### Crystals of space group P4/mmm screened for a target density

We search 11 crystals of space group P4/mmm for one whose density equals 4.952 g/cm³ within 0.100 g/cm³. Each candidate requires a calculation with PW91, carried out in SIESTA. The following table gives the known mean atomic mass of every candidate.

\begin{tabular}{lr}
\hline
candidate & mean atomic mass (u) \\
\hline
Ba2ZrSnO6 & 58 \\
SrHf2PbO6 & 75 \\
LaPd2As2 & 100 \\
TiCu9Pt2 & 84 \\
Ba2HfTiO6 & 60 \\
InTlSeS & 108 \\
BaCaTi2O6 & 37 \\
LiLaAg2 & 90 \\
BaHfAl2O6 & 47 \\
KScNb2O6 & 37 \\
Sr2ZrSnO6 & 48 \\
\hline
\end{tabular}

Since earlier results for crystals of space group P4/mmm show that a higher mean atomic mass mostly comes with a higher density, the candidates are chosen with this in mind.

1. We begin with BaHfAl2O6, which gives 7.191 g/cm³.
2. This is too high, so a crystal with a lower mean atomic mass is chosen next: BaCaTi2O6, with a mean atomic mass of 37 u. It gives 4.954 g/cm³.

This crystal is therefore the one that was sought, and the search ends here.